# Search over strain along [100] under uniaxial stress for a target mean nearest-neighbour distance in ZnIn2O4 (Pnma)

For ZnIn2O4 (Pnma), the goal is a mean nearest-neighbour distance of 2.0137 Å within 0.0010 Å, and the strain along [100] under uniaxial stress that gives it is sought through PBEsol calculations in VASP. Runs are possible at -2.4, -1.2, 0, +1.2 and +2.4 % only, so the answer has to be one of these settings.

Starting at 0 %, the calculation gives 2.0022 Å.

With the value too low, the choice of the next setting follows from the fact that stretching a crystal usually moves its atoms apart. It is +1.2 %, with a result of 2.0073 Å.

The last two runs, joined by a straight line, point to about +2.7 %. The run is made at +2.4 %, the nearest available setting, with a result of 2.0133 Å.

With this value inside the tolerance, the search stops after three runs.

For reference, each run described above appears in the following table, in order of execution.

```
strain (%)  mean nearest-neighbour distance (Å)
0                                        2.0022
1.2                                      2.0073
2.4                                      2.0133
```